### Finding a suitable change in volume per atom among point defects in crystals that contain carbon

Which of 10 point defects in crystals that contain carbon has a change in volume per atom of -1.6 %, within 0.1 %? The change in volume per atom was calculated for one candidate at a time with r2SCAN in the unnamed plane-wave code.

The distance to the site's neighbours of each candidate is known from earlier calculations and is listed in the table below.

```
candidate  crystal structure                      defect  mean distance to neighbours (Å)
Hf2CN                   C2/m  Cl-doped, cell of 32 atoms                             2.53
WSiC2                   P3m1                    8.33% Sc                             2.15
Al2CS                    R3m   N-doped, cell of 64 atoms                             1.99
Hf2TiC3                 Cmmm  Mo-doped, cell of 24 atoms                             2.25
Si2Ge2SnC                 Cm   P-doped, cell of 36 atoms                             2.45
Si4Ge2C                   Cm  Mg-doped, cell of 28 atoms                             2.11
SiC                   P6_3mc                       25% N                             1.87
Zr6CN3                    R3   O-doped, cell of 40 atoms                             2.32
TaNbCN                  Pmm2   O-doped, cell of 32 atoms                             2.27
Sc2C               CdI2 type  Si-doped, cell of 27 atoms                             2.54
```

The selection is guided by earlier results for point defects in crystals that contain carbon: in these, a larger distance to the site's neighbours mostly goes with a larger change in volume per atom. The first candidate is Mg-doped Si4Ge2C, whose change in volume per atom comes out as 1.2 %. The next candidate is SiC with 25% N, selected for its smaller distance to the site's neighbours of 1.87 Å, since the previous value was too high. Its result is -1.6 %. This crystal meets the target within the tolerance and is the one sought.